Our question: at what pressure does the mean nearest-neighbour distance of WMoTe4 (Cm) reach 2.7025 Å, within 0.0009 Å? We answer it with LDA calculations in SIESTA. We can only run the calculation at a fixed set of settings. These are 0, 1, 2, 3 and 4 GPa.

We start at 4 GPa. The result is 2.6950 Å.

We are too low at the moment. Recall that pressure usually brings the atoms closer together. This points us to 3 GPa, which gives 2.6995 Å.

A linear estimate gives about 2.3 GPa. We pick 2 GPa, the closest available setting. The run gives 2.7042 Å.

No setting reaches the target. The target of 2.7025 Å lies between the results for 2 GPa and 3 GPa, which are neighbours, but neither is within the tolerance. The closest is 2 GPa, with 2.7042 Å. A straight line between the two results reaches the target at about 2.4 GPa.